# The density of WMoTe2S2 (P3m1) as a function of biaxial strain in the (0001) plane

We look for the biaxial strain in the (0001) plane at which the density of WMoTe2S2 (P3m1) reaches 8.23 g/cm³, within 0.02 g/cm³, using PBE+D3(BJ) in VASP. Any run has to use one of -1.5, -0.75, 0, +0.75 and +1.5 %.

A first run at 0 % returns 8.04 g/cm³. It is known that stretching a crystal usually lowers its density. As the current value is too low, the search moves to −1.5 % and obtains 8.24 g/cm³. The target of 8.23 g/cm³ is thus met within the tolerance after two runs.